To find a shear modulus of 91.90 GPa, within 3.00 GPa, among 9 crystals that contain oxygen, I ran SevenNet-l3i5 calculations in SevenNet for one candidate after another. For each candidate, the volume per atom from earlier calculations is as follows.

| candidate | structure | volume per atom (Å³) |
|---|---|---|
| Ba2SrHf3O9 | P-3m1 | 14.630 |
| Ba3CdFe2O6 | C2/m | 16.872 |
| MgCuO2 | P-6m2 | 11.216 |
| SnSiO4 | P2 | 15.866 |
| LaGa2BiO6 | P4/mmm | 11.925 |
| AlIrO4 | I4_1md | 10.112 |
| SrCaZr2O6 | Imm2 | 13.962 |
| Zr2Hf2TiO10 | R-3m | 10.800 |
| K2Na2I2O | I4/mmm | 32.391 |

The choice of the next candidate is guided by earlier results for crystals that contain oxygen, in which a larger volume per atom mostly coincided with a lower shear modulus.

The calculation for SnSiO4, the first candidate, gives 17.48 GPa.

That is too low, so the next candidate should have a smaller volume per atom: Zr2Hf2TiO10, at 10.800 Å³. It gave 92.96 GPa.

This crystal is therefore the one that was sought.